We wish to determine the biaxial strain in the (100) plane that brings the in-plane stress of AlSb (Pmmn) to -1.43 GPa, to within 0.10 GPa. The calculations are made in VASP with PBE. Only the settings -1.6, -0.8, +0.8 and +1.6 % are available for the calculations.

A first calculation is made at +1.6 %. The result is 1.00 GPa. The value so far is too high. We know that more stretching needs more tensile stress, so the next setting to try is +0.8 %. It gives 0.61 GPa. The direction was correct, but the target has not yet been reached. Continuing to -0.8 %, we obtain -0.78 GPa. If we draw a straight line through the last two runs, it meets the target at roughly -1.55 %. We therefore take the nearest available setting, -1.6 %, and obtain -1.49 GPa. Since this value is close enough to the target of -1.43 GPa, the search is complete. It took four runs.